The question addressed is which biaxial strain in the (001) plane gives GaCoCuSb (Pmc2_1) a volume per atom of 15.81 Å³ to within 0.01 Å³. The answer comes from a series of SevenNet-l3i5 calculations in SevenNet. Runs are possible only at the following settings: -2, -1, 0, +1 and +2 %.

A first calculation at 0 % yields 15.78 Å³. The latest result is too low. The next setting is taken from the side indicated by the fact that stretching a crystal usually gives it more volume, so the search proceeds to +2 %, where the value is 15.88 Å³.

A straight line through the last two runs reaches the target at about +0.6 %. The nearest available setting is +1 %, which gives 15.83 Å³. Between 0 % and +1 %, two neighbouring settings, the result crosses the target of 15.81 Å³, although neither run lands within the tolerance. The workflow reports +1 % as the closest, with 15.83 Å³, and notes that interpolating linearly between the two results gives about +0.6 %.